We seek a crystal among 8 crystals that contain scandium with a band gap of 8.1 eV, within 0.1 eV. The band gap is computed for one candidate at a time. The calculations use DD-RSH-CAM in VASP 6.6.1. Before these calculations, the structures had been relaxed with PBEsol.

Below, each candidate appears with its known mean atomic mass.

```
candidate,mean atomic mass (u)
Sc2Se3 (P-3m1),65
ScAlIn2N4 (R3m),45
Ca2ScBiO6 (R-3),43
Sr2ScBiO6 (R-3),53
ScGaIn2N4 (R3m),50
MgSc2HfO6 (R3),39
Ba2ScBiO6 (R-3),62
YScIn2N4 (R3m),52
```

Among crystals that contain scandium, a higher mean atomic mass mostly goes with a smaller band gap. Earlier results show this. We use it to pick the next candidate. The first calculation is for Ca2ScBiO6. It yields 5.0 eV. This is too low. So a crystal with a lower mean atomic mass comes next. That is MgSc2HfO6, with a mean atomic mass of 39 u. It gives 8.1 eV. That is the crystal we wanted. The search took two runs.